Among 10 sheets that contain iodine, one is sought whose ionisation energy equals 7.237 eV to within 0.060 eV. Candidates are calculated one by one with HSE06@PBE in GPAW. Prior to the calculations, each structure was relaxed using PBEsol. Values of the band gap from earlier calculations are given below for all candidates.

```
candidate  band gap (eV)
ZnI2                 2.9
MgCdI4               3.2
BiI3                 3.3
ZnSnI6               1.7
GeI2                 2.8
CaI2                 5.1
MgCdICl3             4.4
TeI                  1.5
InI                  2.5
ZnHgI4               1.9
```

Previous results for sheets that contain iodine relate the two properties. Those with a larger band gap mostly have a higher ionisation energy, and this directs the choice.

For the first candidate, ZnSnI6, the calculated ionisation energy is 6.716 eV.

This is too low, so a crystal with a larger band gap is next: InI, with 2.5 eV. It gives 5.023 eV.

The value for InI went against the rule of thumb, away from the target. This shows that the band gap does not account for everything. The search carries on. A value below the target calls for a larger band gap. The choice is CaI2, whose band gap is 5.1 eV, and its result is 7.273 eV.

The target was 7.237 eV. This crystal meets it within the tolerance, so the search stops here.